### Worked example: searching crystals of space group Amm2 for a given maximum zone-centre phonon frequency without LO shift

We are given 12 crystals of space group Amm2 and need one with a maximum zone-centre phonon frequency without LO shift of 665.7 cm⁻¹, to within 20.0 cm⁻¹. Candidates are calculated one by one using PET-MAD-S 1.6 in UPET.

Here are the candidates together with their volume per atom, taken from earlier calculations.

```
candidate   volume per atom (Å³)
Nb2PtW                     16.82
LiBC5                       8.81
Y2Mg3Ag5                   22.09
WMoSi2Ge2                  14.14
ZrTiW2N2                   13.05
PbZrO3                     14.64
BeCd2                      19.03
TiTaAl2                    16.30
MgCd2HgSe4                 28.42
Na4Au2SbAs                 24.30
Al4Ag3                     16.82
Ga2W2BC                    12.89
```

Earlier results for crystals of space group Amm2 show that those with a larger volume per atom mostly have a lower maximum zone-centre phonon frequency without LO shift. This guides the choice of the next candidate.

1. A first calculation on LiBC5 returns 1323.5 cm⁻¹.
2. To bring the value down, BeCd2 is calculated (volume per atom 19.03 Å³, larger): 459.3 cm⁻¹.
3. To bring the value up, the next candidate has a smaller volume per atom: PbZrO3 (14.64 Å³). It returns 557.1 cm⁻¹.
4. As the value falls short of the target, the next candidate should have a smaller volume per atom. This is Ga2W2BC, at 12.89 Å³, which gives 655.5 cm⁻¹.

With this crystal the search ends after four runs.